Target: a mean nearest-neighbour distance of 2.684 Å, within 0.001 Å, for HgZnTe2 (R3m). Setting varied: biaxial strain in the (0001) plane. Method: Stillinger-Weber in LAMMPS. Calculations are available only at 0, +1, +2 and +3 %.

Starting at 0 %, the value is 2.678 Å.
The current value is too low, and stretching a crystal usually moves its atoms apart. This points to +2 % as the next setting. It gives 2.690 Å.
A straight line through the two latest results meets the target near +1.0 %, so the next run uses +1 % and gives 2.684 Å.
The result lies close enough to 2.684 Å, within the tolerance, and the search is complete.

For reference, the full set of runs follows in chronological order.

```
strain (%)  mean nearest-neighbour distance (Å)
0                                         2.678
2                                         2.690
1                                         2.684
```